For LaScO3 (P3m1), the question is what pressure gives a mean nearest-neighbour distance of 2.1879 Å, within 0.0010 Å. Runs at different settings were calculated in Quantum ESPRESSO with PBE. Only a fixed set of settings is available for the runs, namely 0, 3, 6 and 12 GPa.

At 0 GPa, the first calculation gives 2.1944 Å. At this stage the value is too high. Since pressure usually brings the atoms closer together, the search moved to 6 GPa, and the calculation there gave 2.1804 Å.

A linear estimate from the last two runs gives about 2.8 GPa. The next run is therefore made at 3 GPa, the nearest available setting, and gives 2.1878 Å. This is within the tolerance of the target, so the search ends here.

All of these runs are collected in the following table, in the order they were carried out.

```
pressure (GPa)	mean nearest-neighbour distance (Å)
0	2.1944
6	2.1804
3	2.1878
```